Aim of this series: pick out, from 10 crystals that contain germanium, a crystal with a minimum direct gap of 1.43 eV within 0.10 eV, calculating one candidate at a time with PBEsol in VASP. The calculations started from structures already relaxed with PBE.

Candidates, with their mean atomic mass already known:

```
candidate   structure  mean atomic mass (u)
GeSnTe2          R-3m                111.63
GeO2           P3_121                 34.88
ZrTi2GeO8          P2                 32.30
HfGeO4           P2/c                 52.52
GeSnN2           Ima2                 54.84
Cs2GePbBr6     P4/mmm                102.51
Li4SiGeS6          Cm                 26.74
SiGeO4             Cm                 27.45
Si5GeC6          P3m1                 23.76
Al2GeSnO6          R3                 34.13
```

Earlier results for crystals that contain germanium showed that those with a higher mean atomic mass mostly had a smaller minimum direct gap. This guided the choice of candidates. Started with GeSnTe2, which gave 0.24 eV. To bring the value up toward the target, a lower mean atomic mass was tried: Cs2GePbBr6, at 102.51 u, which gave 1.00 eV. The last result was below the target. Next was GeSnN2, chosen for its lower mean atomic mass of 54.84 u, and it gave 1.46 eV. The value fell within the tolerance, so the search ended with this crystal.